# Finding the biaxial strain in the (001) plane that gives W2MoSe3S3 (Cm) a wanted band gap

At which biaxial strain in the (001) plane does the band gap of W2MoSe3S3 (Cm) reach 0.910 eV, within 0.008 eV? To answer this, calculations with PBE+D3(BJ) in GPAW are run at several settings. The settings available for the runs are limited to -1.6, -0.8, 0, +0.8 and +1.6 %.

At 0 %, the initial run gives a value of 0.830 eV. The result is too low, but a single run leaves the direction open. A second calculation at -0.8 % gives 0.788 eV. If the last two results are joined by a straight line, the target falls at about +1.52 %. The closest setting on offer is +1.6 %, which gives 0.910 eV. With this result inside the tolerance, the search stops, having taken three runs in total.